A search was made for the biaxial strain in the (001) plane at which the volume per atom of InP (zinc blende) equals 26.06 Å³ to within 0.06 Å³, using PBE as implemented in VASP 6.6.1. Calculations are available only at -4.5, -3, -1.5 and 0 %, so the search is confined to these settings.

A first run at 0 % produces 26.45 Å³. It is known that stretching a crystal usually gives it more volume. As the result so far was too high, the search continued with -1.5 %, yielding 26.06 Å³. That result falls within the tolerance, which brought the search to an end.